The question is which of 12 crystals that contain arsenic has a band gap of 0.867 eV, within 0.080 eV. I calculated the band gap one candidate at a time with HSE06 in VASP. All geometries had been relaxed with LDA before I ran these calculations.

The mean atomic mass is already known for every candidate, as listed below.

```
candidate           mean atomic mass (u)
GaInAsP (R3m)                      72.61
GaBSbAs (R3m)                      69.30
In3AsP2 (P3m1)                     80.22
Ga2InSb2As (I-4m2)                 95.45
GaAs (zinc blende)                 72.32
PdAsP (Cc)                         70.77
Al4As3P (P-43m)                    45.46
Al2Ga3BSb5As (Cm)                  79.81
Al2BiAs (R3m)                      84.47
SbAs (R3m)                         98.34
GaAlAs2 (R3m)                      61.64
Al3As2P (I-4m2)                    43.63
```

I chose the next candidate using a trend from earlier results: for crystals that contain arsenic, a higher mean atomic mass mostly means a smaller band gap. I started with GaAs, which gives 1.622 eV. This is too high, so a crystal with a higher mean atomic mass is next: Al2BiAs, with 84.47 u. It gives 0.395 eV. Fitting a straight line to the last two results, the target should be at a mean atomic mass of roughly 79.80 u. The closest remaining candidate is Al2Ga3BSb5As (79.81 u), which gives 0.826 eV. So this crystal is the answer, after three runs.